The aim is to find the strain along [001] under uniaxial stress at which Sr3HfTi2O9 (P4/mmm) has a band gap of 1.671 eV, to within 0.007 eV. Calculations use PBEsol in VASP. Calculations can be done at -2.4, -1.2, 0, +1.2 and +2.4 % only, which sets the resolution of the answer.

A first run at 0 % yields 1.773 eV. Too high, but a single run does not tell us the direction. At +2.4 % the result is 1.667 eV. This is within the tolerance, so the search stops here.